Matching a wanted density within a set of crystals of space group I4/mmm

The aim is to find, among 16 crystals of space group I4/mmm, a crystal whose density is 1.377 g/cm³ to within 0.300 g/cm³. Candidates are calculated one after another using PBE in the unnamed plane-wave code. For all candidates, the mean atomic mass is available in advance, as follows.

| candidate | mean atomic mass (u) |
|---|---|
| Sc | 44.96 |
| ZrSn2S3 | 70.80 |
| SrCl2 | 52.84 |
| Sc3BP2 | 34.60 |
| Ca3H | 30.31 |
| Na3TlCl4 | 51.89 |
| Li2P | 14.95 |
| Mg2B | 19.81 |
| Ca2Zr2N | 55.32 |
| AlB2N3 | 15.10 |
| TiMo2Ge6 | 75.06 |
| GaP | 50.35 |
| Y2HfF | 93.83 |
| HfAg2Sn2 | 126.33 |
| Na2Hf2Cd | 103.07 |
| Mg3Cd2S5 | 45.80 |

For crystals of space group I4/mmm, previous results indicate that the density is mostly higher where the mean atomic mass is higher. The choice of candidates is guided accordingly. The search starts with GaP, and the result is 4.875 g/cm³. Being too high, the last result points to a lower mean atomic mass. Li2P, with 14.95 u, is calculated next and gives 1.499 g/cm³. This candidate satisfies the target within the tolerance, which completes the search after two runs.